**Searching crystals that contain gallium for a wanted minimum direct gap**

The question is which of 13 crystals that contain gallium reaches a minimum direct gap of 1.350 eV within 0.060 eV. Each candidate gets its own rSCAN calculation in GPAW 26.7.0.

For each candidate the table gives the known mean atomic mass.

| candidate | mean atomic mass (u) |
|---|---|
| YAl2GaN4 (P3m1) | 33.6 |
| GaAs (wurtzite) | 72.3 |
| Ga3InN4 (P-43m) | 47.5 |
| YGaN2 (P-4m2) | 46.7 |
| Ga2CS (P3m1) | 45.9 |
| GaIn2As3 (I-4m2) | 87.4 |
| GaCuS2 (I-42d) | 49.3 |
| GaBSbP (P3m1) | 58.3 |
| GaAlAs2 (P3m1) | 61.6 |
| Ga4As3P (Amm2) | 66.8 |
| AlGaSe5 (I-4) | 70.2 |
| GaAlN2 (P-6m2) | 31.2 |
| GaAlSb2 (P-4m2) | 85.1 |

I rely on a trend seen in earlier results for crystals that contain gallium: those with a higher mean atomic mass mostly have a smaller minimum direct gap.

The first run, on GaAlSb2, gives 0.899 eV. That is too low, so I take a crystal with a lower mean atomic mass: GaAs, with 72.3 u. It gives 0.918 eV. To bring the value up I go to a lower mean atomic mass: GaBSbP at 58.3 u gives 1.125 eV. Drawing a straight line through the two most recent results, the target corresponds to a mean atomic mass of roughly 43.1 u. Of the candidates left, Ga2CS (45.9 u) is nearest, and its result is 1.620 eV. Going by a straight line through the last two results, the target lies near a mean atomic mass of 52.7 u. The closest remaining candidate is GaCuS2, at 49.3 u, which gives 1.180 eV. The last two results define a straight line that reaches the target at a mean atomic mass of about 48.0 u. Of the candidates not yet calculated, Ga3InN4 (47.5 u) is closest, and its result is 1.385 eV. The result is close enough to 1.350 eV, which makes this the crystal I was after.